# Finding the pressure that gives AlPt (P2_13) a prescribed density

At what pressure does the density of AlPt (P2_13) come to 12.8 g/cm³? A result within 0.1 g/cm³ is accepted, and each run is made with PW91 in Quantum ESPRESSO. It is assumed that runs are possible at 0, 1.5, 3 and 6 GPa and at no other settings.

A starting value of 12.4 g/cm³ is obtained at 0 GPa. It is known that pressure raises the density. With the current value too low, the setting is therefore moved to 3 GPa, and 12.6 g/cm³ is obtained. If the last two points are joined by a straight line, the target is met at roughly 6.0 GPa. At 6 GPa, the nearest setting that can be used, the result is 12.8 g/cm³. The result agrees with the target within the tolerance, so the search is stopped after three runs.